At which biaxial strain in the (110) plane does the in-plane stress of EuTiO3 (cubic perovskite) reach −7.006 GPa, within 0.900 GPa? This is determined by calculations with SevenNet-0 in SevenNet. Runs are possible only at the following settings: -2.4, -1.2, +1.2 and +2.4 %.

The first run is made at +1.2 %. Result: 3.776 GPa. Result so far: too high. It is known that more stretching needs more tensile stress. Accordingly, −2.4 % was run next and gave −8.627 GPa. Bracketed by −2.4 % and +1.2 %, the target is next sought at −1.2 %: −4.119 GPa. Neither −2.4 % nor −1.2 % gives a result within the tolerance, although the target of −7.006 GPa lies between their results and no setting exists between the two. Closest result: −8.627 GPa, for −2.4 %. The target would be reached at about −2.0 % on a straight line between the two results.